A search over the biaxial strain in the (0001) plane for a target strain normal to the plane in GaN (wurtzite)

The question here is at which biaxial strain in the (0001) plane the strain normal to the plane of GaN (wurtzite) reaches −0.6 %, within 0.1 %. Calculations with rSCAN in GPAW answer it. Since the calculations can only be done at -1, -0.5, +0.5 and +1 %, the question really comes down to which of these settings gets closest.

I started at −1 %, which gives 0.6 %. The current result is too high, and a crystal that is stretched in a plane usually gets thinner across it. Putting those two together, the next setting to try was −0.5 %. It gave 0.3 %. A straight line through the last two runs reaches the target at about +1.00 %. The nearest setting available is +1 %, which gives −0.6 %. This result is within the tolerance, which ends the search.